I sought the biaxial strain in the (001) plane at which the volume per atom of Fe2SeO (Cmmm) reaches 13.227 Å³ within 0.004 Å³, using PBEsol calculations in the unnamed plane-wave code. Calculations can be carried out only at the following settings: -1, 0, +1 and +2 %.

I began at 0 % and obtained 13.180 Å³. The value obtained so far was too low. Since stretching a crystal usually gives it more volume, I chose +1 % as the next setting, which gave 13.198 Å³.

A linear estimate from the last two runs places the target near +2.6 %. I therefore ran at +2 %, the closest setting available, and obtained 13.229 Å³. This is close enough to 13.227 Å³ to fall within the tolerance, so no further runs were needed.